**Ionisation energy among films that contain aluminium**

The target is an ionisation energy of 6.7 eV, within 0.1 eV, among 13 films that contain aluminium. Each candidate is calculated in turn with PBEsol, using GPAW 26.7.0. The crystal structures had been relaxed with PBE before these calculations.

Below, the band gap of each candidate is given as found in earlier calculations.

| candidate | crystal structure | film | band gap (eV) |
|---|---|---|---|
| Ga3AlN4(10-10) | – | 11 Å, Al at the surface | 1.65 |
| AlBN2(010) | Cm | 5.3 Å | 1.89 |
| AlGaSbP(11-20) | R3m | 4.1 Å | 1.64 |
| AlN(10-10) | wurtzite | 16.3 Å | 2.74 |
| AlGaAsN(11-20) | R3m | 3.6 Å | 2.02 |
| Sc2Al5Ga3N10(11-20) | – | 8 Å, Sc at the surface | 2.28 |
| Al2O3(0001) | R-3c | 8.7 Å | 4.75 |
| Al5Sb2As3(110) | – | 10 Å, Sb at the surface | 0.23 |
| AlAuC2N4(010) | C2/m | 4.8 Å | 2.53 |
| Al4GaP5(100) | I-4 | 4.4 Å | 0.73 |
| AlGa2SbP2(11-20) | P3m1 | 4.1 Å | 1.71 |
| InAlSb2(11-20) | R3m | 9.1 Å | 0.84 |
| Al5Ga2N7(11-20) | – | 11 Å, Ga at the surface | 2.59 |

Within films that contain aluminium, earlier results link a larger band gap to a higher ionisation energy in most cases, which guides the choice of candidates.

1. The first candidate is AlGaAsN(11-20), with an ionisation energy of 5.6 eV.
2. With the result too low, Al2O3(0001) is chosen for its larger band gap of 4.75 eV. It returns 6.7 eV.

That value meets the target of 6.7 eV, so this crystal is the one looked for.